At which pressure does Nb (bcc) have a lattice parameter a of 3.29 Å? We accept a deviation of 0.01 Å. The calculations use PBE in ABINIT. The available settings are 0, 4, 8 and 12 GPa. No other values can be used.

First we calculate at 0 GPa. This gives 3.31 Å. The current value is too high. Because pressure usually shortens the lattice parameters, the next setting is 4 GPa. This run gives 3.29 Å. The result is within the tolerance. The search is done.